# Searching crystals of space group Imm2 that contain carbon for a wanted formation energy

Among 11 crystals of space group Imm2 that contain carbon, the one with a formation energy of 0.429 eV/atom is to be found, to within 0.050 eV/atom. The candidates are calculated one at a time in VASP with PBE. The table below gives the known mean atomic mass of all candidates.

| candidate | mean atomic mass (u) |
|---|---|
| Si4GeSnC4 | 35.17 |
| Si6GeSn2C7 | 35.16 |
| Hf2MoCN2 | 82.16 |
| Si4Ge4SnC | 53.36 |
| Ta2Nb2MoC5 | 70.37 |
| Li3SnC2 | 27.26 |
| Si3Ge3Pb2C2 | 74.06 |
| Ti3WCN | 58.91 |
| TiMo3CN | 60.29 |
| Si4Ge2SnC3 | 41.23 |
| GePbC14 | 28.00 |

The choice of candidates can be guided by earlier results for crystals of space group Imm2 that contain carbon. In those, the formation energy was mostly lower when the mean atomic mass was higher.

To begin with, the formation energy of Si4Ge2SnC3 is calculated. It is 0.347 eV/atom.

This result is too low, so a crystal with a lower mean atomic mass is chosen next: Si4GeSnC4, whose mean atomic mass is 35.17 u. It gives 0.093 eV/atom.

For Si4GeSnC4, the result moved away from the target rather than towards it. It can be seen that mean atomic mass is not the only thing that matters. The search is therefore carried on. A lower mean atomic mass should bring the value up, so Li3SnC2 is chosen, with 27.26 u. Its result is 0.427 eV/atom.

This crystal is therefore the one that was looked for, and the search is complete.